Using PBEsol in Quantum ESPRESSO 7.5, I calculated the maximum zone-centre phonon frequency without LO shift for one candidate at a time, to find which of 10 crystals that contain arsenic reaches 332.8 cm⁻¹ within 10.0 cm⁻¹.

As a starting point, here are the bulk moduli of the candidates from earlier calculations.

\begin{tabular}{lrr}
\hline
candidate & structure & bulk modulus (GPa) \\
\hline
Al4SbAsP2 & Pmm2 & 73.01 \\
Al3As2P & P3m1 & 76.87 \\
Na2SnAs2S6 & P-3 & 33.70 \\
Al4SbAs2P & Pmm2 & 69.81 \\
KHgAs & P6\_3/mmc & 29.66 \\
Al3Sb2As & P3m1 & 58.29 \\
InB2AsP2 & P3m1 & 95.49 \\
SrCa2AsN & P4/mmm & 60.37 \\
CaCd2As2 & P-3m1 & 55.99 \\
Ga4SbAs2P & R3m & 66.13 \\
\hline
\end{tabular}

For crystals that contain arsenic, earlier results indicate that the maximum zone-centre phonon frequency without LO shift is mostly higher where the bulk modulus is higher. The choice of candidates followed this.

The first candidate was InB2AsP2, for which the maximum zone-centre phonon frequency without LO shift came out as 709.0 cm⁻¹. Since this exceeds the target, I turned to a crystal with a lower bulk modulus, namely CaCd2As2 (55.99 GPa), and obtained 185.0 cm⁻¹. On a straight line through the two latest results, the target corresponds to a bulk modulus of about 67.13 GPa. Among the remaining crystals, Ga4SbAs2P is closest at 66.13 GPa. It gave 352.1 cm⁻¹. Joining the last two results by a straight line suggests a bulk modulus of about 64.96 GPa. I took SrCa2AsN (60.37 GPa), the nearest of those left, and obtained 337.2 cm⁻¹. The search can stop here, as this crystal matches the target value, 332.8 cm⁻¹.